**Search over pressure for a target effective hole mass in CsPbI2Cl (Pmmm)**

For CsPbI2Cl (Pmmm), the pressure was sought at which the effective hole mass equalled 0.40 mₑ to within 0.01 mₑ. All runs used PBE in VASP. Runs were possible only at 0, 1, 2, 3 and 4 GPa.

The starting point was 0 GPa. The result was 0.54 mₑ. Since the first run was already at the limit of the range and gave too high a value, the remaining settings all lay in one direction. 1 GPa was selected next. Result: 0.50 mₑ. The step had not gone far enough. Going on to 2 GPa gave 0.46 mₑ. The last step went the right way but not far enough, so the next run was at 4 GPa. It gave 0.36 mₑ. By linear estimate from the two latest runs, the target lay near 3.2 GPa. The next run used 3 GPa and gave 0.40 mₑ. That value lay within the tolerance, and the search was closed.